**Pressure and the minimum direct gap of ZnS (R3m)**

Task: find the pressure at which ZnS (R3m) has a minimum direct gap of 2.25 eV (tolerance 0.03 eV). Method: PBEsol, in VASP 6.6.1. Only the settings 0, 3, 6 and 12 GPa are available for calculation.

Run 1 (6 GPa): 2.41 eV. Above the target, with no direction known from a single run. Run 2, at 3 GPa: 2.27 eV. The result lies within the tolerance around the target 2.25 eV. The search stops after two runs.